Using rSCAN in VASP, candidates from 13 elemental crystals are calculated one after the other until one has a Debye temperature within 20.0 K of 252.0 K. Previous calculations give these mean nearest-neighbour distances for the candidates.

```
candidate     mean nearest-neighbour distance (Å)
Si (diamond)                               2.3535
Au (fcc)                                   2.9165
Mo (bcc)                                   2.7277
Rh (fcc)                                   2.6884
Ir (fcc)                                   2.7247
Ru (fcc)                                   2.6777
Pd (fcc)                                   2.7623
W (bcc)                                    2.7334
C (diamond)                                1.5397
Ge (diamond)                               2.4628
Re (fcc)                                   2.7520
Sn (diamond)                               2.8458
Ag (fcc)                                   2.8985
```

Previous data on elemental crystals link a larger mean nearest-neighbour distance to a lower Debye temperature in most cases, and that steers which candidate comes next.

1. For Sn, the first candidate, the calculated Debye temperature is 213.2 K.
2. Too low. Next is Pd, which has a smaller mean nearest-neighbour distance (2.7623 Å), giving 259.0 K.

That matches the target within tolerance, and the search ends with this crystal.